Here the task is to tune the strain along [0001] under uniaxial stress until the density of Hg5Se4S (R3m) is 7.93 g/cm³, within 0.01 g/cm³. The runs are done with PBEsol in Quantum ESPRESSO. In this exercise, calculations are limited to -2, -1, 0, +1 and +2 %.

We start at 0 % and get 7.95 g/cm³.
At this point the result is too high, and stretching a crystal usually lowers its density. The search therefore continues with +1 %, which yields 7.93 g/cm³.
That is close enough to the target of 7.93 g/cm³, and we stop after two runs.